### Finding the biaxial strain in the (10-10) plane that gives ScTlS2 (P6_3/mmc) a chosen mean nearest-neighbour distance

We look for the biaxial strain in the (10-10) plane at which ScTlS2 (P6_3/mmc) has a mean nearest-neighbour distance of 2.7414 Å. A result within 0.0010 Å of this counts as a match. All runs use PBE in Quantum ESPRESSO 7.5. To answer this, we work with a short list of settings: -1.2, 0, +1.2 and +2.4 %. No other settings can be used for the runs.

The first run, at 0 %, gives 2.7602 Å.

At this point the result is too high. Here a basic fact helps us: stretching a crystal usually moves its atoms apart. Following it, we choose -1.2 % for the next run and obtain 2.7416 Å.

This is close enough to the target of 2.7414 Å, so the search ends after two runs.